## Which of the crystals of space group P-4m2 has the wanted band gap?

Using PBEsol in ABINIT 10.8.3, we calculate the band gap of 12 crystals of space group P-4m2 one at a time until one comes to 3.2 eV, within 0.1 eV. Earlier calculations provide the formation energy of every candidate. We collect them in the following table.

```
candidate,formation energy (eV/atom)
Cs2Ge2I3Cl3,-1.175
Cs2Pb2I3Cl3,-1.325
Al2Ga3InP6,-0.414
Al2BiSb,-0.004
HfSiO4,-2.732
Si2GeSnO8,-2.076
SiGe2Sn,0.065
Ga3InP4,-0.338
Cd2TeSe,-0.456
Cs2Sn2I3Cl3,-1.279
AlPN2,-0.185
ZrHf2Si4SnO16,-2.990
```

Earlier results for crystals of space group P-4m2 show that those with a higher formation energy mostly have a smaller band gap, and we use this to guide the choice.

For the first candidate, AlPN2, the calculation gives 0.0 eV. Since this falls short, the next candidate should have a lower formation energy. We take HfSiO4, with -2.732 eV/atom, and get 2.2 eV. The result is below the target, so we pick a crystal with a lower formation energy. ZrHf2Si4SnO16, at -2.990 eV/atom, gives 3.2 eV. This crystal meets the target of 3.2 eV within the tolerance, which ends the search after three runs.